**Screening crystals that contain germanium for a target Debye temperature**

The task is to find which of 11 crystals that contain germanium has a Debye temperature of 350 K, within 10 K. We shall calculate the Debye temperature with PBEsol in VASP, taking one candidate after another.

The following table gives the mean atomic mass of each candidate. These values are already known.

```
candidate,structure,mean atomic mass (u)
TiSiGeSnO8,P1,33
GeSe,rock salt,76
Sr3Ga3Si2GeH3,R3,50
Si5Ge3,Amm2,45
Ni2SiGe,Pmm2,55
Sc2SiGeO7,Cm,28
HfGeO3,cubic perovskite,60
Si5GeSn2,P-42m,56
SrGeO3,cubic perovskite,42
Si3Ge3N8,R3,30
ZrHfTiGeO8,P2,43
```

We can use earlier results for crystals that contain germanium here: those with a higher mean atomic mass mostly have a lower Debye temperature, so this guides the choice.

We begin with Si3Ge3N8, which gives a Debye temperature of 769 K. The result is above the target, so the next candidate should have a higher mean atomic mass. We choose GeSe, with 76 u, and get 344 K. This is within the tolerance, so this crystal is the one we were looking for.